Which of 14 films with (010) faces had an ionisation energy of 7.755 eV, within 0.100 eV? To find out, we calculated the ionisation energy of one candidate at a time, using PBE in Quantum ESPRESSO. The band gap of each candidate was already known from earlier calculations. We listed these values in the table below.

| candidate | crystal structure | film | band gap (eV) |
|---|---|---|---|
| GaInAsP(010) | Cm | 10.3 Å | 0.98 |
| SnPb2SeS2(010) | Cm | 8.5 Å | 1.11 |
| SrMgF4(010) | Cmc2_1 | 22.1 Å | 6.36 |
| HfTiSe4(010) | P2_1/m | 7.7 Å | 0.79 |
| HfSnO4(010) | Cmmm | 6.9 Å | 2.61 |
| CaCl2(010) | Pnnm | 6.5 Å | 5.30 |
| LiCoF4(010) | P2_1/c | 4.8 Å | 0.29 |
| Al2GaInP4(010) | Cm | 7.9 Å | 1.44 |
| YScN2(010) | C2/m | 6.7 Å | 1.01 |
| SiSn(010) | Imm2 | 11.1 Å, H-capped | 0.73 |
| Cd3TeSeS(010) | Cm | 6.6 Å | 1.52 |
| HfTiO4(010) | P2_1/m | 3.6 Å | 3.80 |
| HfO2(010) | Pca2_1 | 5.0 Å | 3.52 |
| Pb6Se5S(010) | C2/m | 19.7 Å | 0.35 |

We used a trend seen in earlier results for films with (010) faces: those with a larger band gap mostly had a higher ionisation energy. This guided which candidate we picked.

As the first candidate we took SnPb2SeS2(010). The result was 4.469 eV.

Too low. We moved to a crystal with a larger band gap and chose CaCl2(010), at 5.30 eV. Its result was 7.795 eV.

That was close enough, and we had found the crystal we were after.